At which strain along [001] under uniaxial stress does the density of SmB5P (P4mm) come to 4.725 g/cm³, within 0.007 g/cm³? We determine this with SevenNet-0 in SevenNet. Only the settings 0, +1.2, +2.4 and +3.6 % are open to calculation.

The first run, at 0 %, gives 4.819 g/cm³.

So far the result is too high, and stretching a crystal usually lowers its density. The search therefore continues with +2.4 % and obtains 4.726 g/cm³.

The value falls within the tolerance, and the search concludes here.